# Finding a crystal with a set change in volume per atom among point defects in crystals that contain silicon

The question in this part is which of 10 point defects in crystals that contain silicon has a change in volume per atom of 1.328 %, within 0.200 %, where the change in volume per atom is calculated for one candidate at a time with LDA in CP2K. The table below gives the distance to the site's neighbours for each candidate, taken from earlier calculations.

```
candidate  crystal structure                                              defect  mean distance to neighbours (Å)
Ti2SiGe                 C2/m                                            14.3% As                            2.816
Si2Ge3Sn               I-4m2                          Bi-doped, cell of 30 atoms                            2.676
Si6SnC                 P-42m                           B-doped, cell of 32 atoms                            1.721
NaAlSi                P4/nmm                          Ga-doped, cell of 24 atoms                            2.599
Si11Ge3                   Cm                          Sn-doped, cell of 28 atoms                            2.516
Si3Ge3Sn2               P3m1  16.7% Al, −1.5% biaxial strain in the (0001) plane                            2.508
Si7C                   P-43m                           N-doped, cell of 32 atoms                            1.768
Si5Ge2                  Imm2                           P-doped, cell of 28 atoms                            2.321
Si7Ge3                    Cm                           P-doped, cell of 30 atoms                            2.324
Si3Ge4Sn                Pmm2                           B-doped, cell of 32 atoms                            2.100
```

Since earlier results for point defects in crystals that contain silicon show that a larger distance to the site's neighbours generally comes with a larger change in volume per atom, this was used as a guide in the search.

Starting with Sn-doped Si11Ge3, the change in volume per atom comes out as 1.600 %. The value is above the target, so the search moves to a candidate with a smaller distance to the site's neighbours. This is Si3Ge3Sn2 with 16.7% Al, whose distance to the site's neighbours is 2.508 Å, and it gives 1.276 %. This value is sufficiently close to the target, so this crystal is the one the search was aiming for.